Reaching a set mean nearest-neighbour distance in ZrTaCu2 (P4mm) by changing the pressure

Target: a mean nearest-neighbour distance of 2.6717 Å for ZrTaCu2 (P4mm), with a tolerance of 0.0020 Å. We vary the pressure and calculate each case with EAM in LAMMPS. The available runs are at 0, 2, 4 and 6 GPa only.

The first calculation is at 0 GPa, and it gives 2.6835 Å.

The current value is too high, and pressure usually brings the atoms closer together. So the next run uses 4 GPa. The result is 2.6596 Å.

From the last two runs, a straight line gives about 2.0 GPa. Closest available is 2 GPa, which gives 2.6713 Å.

That lands within the tolerance around the target 2.6717 Å, and we stop.

The following table puts the runs described above side by side, in the sequence they were made.

| pressure (GPa) | mean nearest-neighbour distance (Å) |
|---|---|
| 0 | 2.6835 |
| 4 | 2.6596 |
| 2 | 2.6713 |